I wanted to find the strain along a shortest lattice vector under uniaxial stress at which Ge2SeS (single layer) has a minimum optical phonon frequency of 66.89 cm⁻¹ (tolerance 3.00 cm⁻¹), so I ran CP2K 2026.2 with LDA at several settings. Of all the settings, only 0, +1, +2 and +4 % are open to me for runs.

The first calculation was at +1 %. It came out at 75.03 cm⁻¹. The value was above the target. Since a single run doesn't show the direction, I made a second one at +2 %, which gave 67.57 cm⁻¹. That falls within the tolerance, so I did not need further runs. It took two runs in all.